We ask at which pressure the mean nearest-neighbour distance of Al2Ru (I4/mmm) reaches 2.6054 Å, within 0.0020 Å, and answer this with calculations using PBE in VASP 6.6.1. Runs are available at 0, 4, 8 and 12 GPa and at no other settings.

A first run at 4 GPa returns 2.5872 Å. The search now has a value that is too low. Because pressure usually brings the atoms closer together, it turns to 0 GPa, and this run produces 2.6047 Å. With this result inside the tolerance, the search concludes.